## Finding the biaxial strain in the (0001) plane at which LaAl2BiO6 (R32) reaches a set in-plane stress

Goal: an in-plane stress of −4.47 GPa for LaAl2BiO6 (R32), within 0.50 GPa, by adjusting the biaxial strain in the (0001) plane. All runs use CHGNet 0.3.0+D3(BJ) in the chgnet package. Runs are possible at -1.5, -0.75, +0.75 and +1.5 %, and at no settings outside this list.

At +1.5 %, the first calculation yields 5.23 GPa. The value so far is too high. Since more stretching needs more tensile stress, I moved to +0.75 %, which gave 2.62 GPa. A straight line through the last two runs reaches the target at about −1.29 %. The nearest available setting is −1.5 %, which gives −4.43 GPa. This result is close enough to the target of −4.47 GPa, and I end the search after three runs.